Which pressure gives NbRuN2 (P-6) a lattice parameter a of 5.090 Å, within 0.002 Å? Runs with PBEsol in VASP settle the question. Calculations are available only at the following settings: 0, 1.5, 3, 4.5 and 6 GPa.

At 3 GPa, the first run yields 5.097 Å. It is known that pressure usually shortens the lattice parameters. As the value is too high, the search moves to 6 GPa and obtains 5.080 Å.

A straight line through the two latest runs gives about 4.2 GPa. Rounded to the nearest setting, 4.5 GPa, the run yields 5.089 Å. The value falls inside the tolerance around the target, 5.090 Å, and the search ends.